We look for the biaxial strain in the (001) plane that brings the mean nearest-neighbour distance of LiTiPbH6 (F-43m) to 1.9196 Å, with a tolerance of 0.0020 Å. Each run uses PBE in the unnamed code. For this task, you pick your runs from -2, -1, 0, +1 and +2 % and from nothing else.

Run one uses 0 % and returns 1.9328 Å.

So far the result is too high. We know that stretching a crystal usually moves its atoms apart. This tells us which side to search, and the next run uses -1 %, which gives 1.9234 Å.

The direction is right and the step too small. A run at -2 %, further on, gives 1.9137 Å.

No setting reaches the target of 1.9196 Å. The neighbouring settings -2 % and -1 % give results on either side of it, but neither lies within the tolerance. The closer one is -1 %, with 1.9234 Å. A straight line between the two results crosses the target at about -1.4 %.